Search among hafnium vacancies for a target defect formation energy

Calculations with PBEsol in the unnamed plane-wave code are made for one candidate at a time to find which of 10 hafnium vacancies has a defect formation energy of 17.68 eV to within 0.60 eV.

Earlier calculations give the following values of outward shift of the neighbours for the candidates.

\begin{tabular}{lrrr}
\hline
candidate & crystal structure & defect & mean outward shift of neighbours (Å) \\
\hline
Zr3HfN4 & C2/m & Hf vacancy, cell of 31 atoms & 0.113 \\
HfTi & Cm & Hf vacancy (site 3 of 3), cell of 35 atoms & -0.039 \\
HfSnO4 & P-42\_1m & Hf vacancy, cell of 47 atoms & 0.128 \\
Hf2SiSnO8 & I-4m2 & Hf vacancy (8-fold site), cell of 23 atoms & 0.281 \\
ZrHf2Ta3N6 & P3m1 & Hf vacancy (site 2 of 2), cell of 47 atoms & 0.038 \\
Hf2Mn & Fd-3m & Hf vacancy (14-fold site), cell of 23 atoms & 0.013 \\
HfTi3CN3 & R3m & Hf vacancy, +4.5\% biaxial strain in the (0001) plane, cell of 31 atoms & 0.099 \\
ZrHf4C5 & C2/m & Hf vacancy (site 2 of 2), cell of 29 atoms & 0.102 \\
HfTi2CN2 & Imm2 & Hf vacancy, cell of 29 atoms & 0.048 \\
HfP & P6\_3/mmc & Hf vacancy, cell of 31 atoms & -0.066 \\
\hline
\end{tabular}

The choice of candidates follows a trend seen earlier for hafnium vacancies. Where the outward shift of the neighbours is larger, the defect formation energy is mostly higher as well. The first candidate is the Hf vacancy in ZrHf4C5. Its defect formation energy comes out as 9.66 eV. Below target. The next candidate, the Hf vacancy in Hf2SiSnO8, has a larger outward shift of the neighbours of 0.281 Å and returns 17.73 eV. The value agrees with 17.68 eV within tolerance, which identifies this crystal as the one being searched for.